## Control of the band gap of Na2TaNbO6 (P4/mmm) by the biaxial strain in the (001) plane

The task is to find the biaxial strain in the (001) plane at which Na2TaNbO6 (P4/mmm) has a band gap of 4.32 eV, within 0.01 eV, using PBE0@PBE in GPAW 26.7.0. The crystal structures were relaxed with PBEsol beforehand. Calculations are available only at the following settings: -4.5, -3, -1.5 and 0 %.

The run at 0 % comes first and gives 4.26 eV. A value that is too low at an extreme setting leaves one direction open. The search moves to −3 %, which gives 4.38 eV. A linear estimate from the last two runs points to about −1.5 %. The closest setting available is −1.5 %, which gives 4.32 eV. The value falls inside the tolerance around the target, 4.32 eV, and the search ends.